Question: at which strain along [1-100] under uniaxial stress does the volume per atom of WMoSe2S2 (P-6m2) reach 18.51 Å³, within 0.02 Å³? Answered by calculations with LDA in SIESTA 5.4.2. Only the settings -2, -1, 0, +1 and +2 % are available for calculation.

Starting at 0 %: 18.29 Å³. The value is too low. Given that stretching a crystal usually gives it more volume, the appropriate next setting is +1 %. The run with +1 % gives 18.39 Å³. Estimate (straight line, last two runs): +2.2 %. Available setting closest to it: +2 %, with 18.50 Å³. The result lies within the tolerance around the target 18.51 Å³. The search stops after three runs.